Which biaxial strain in the (10-10) plane gives Ge (P6_3/mmc) a density of 5.09 g/cm³, within 0.01 g/cm³? We answer this with PBEsol calculations in the unnamed code. We treat the settings as a discrete list: 0, +1.2, +2.4 and +3.6 %. A run at any value outside this list is not possible.

We start with +3.6 % and obtain 4.99 g/cm³.

The value so far is too low. Since stretching a crystal usually lowers its density, we move to +1.2 %, which gives 5.18 g/cm³.

We fit a straight line to the last two runs and read off about +2.3 %. The run at +2.4 %, nearest to that, gives 5.09 g/cm³.

We are now within the tolerance, so no further run is needed. The search takes three runs in total.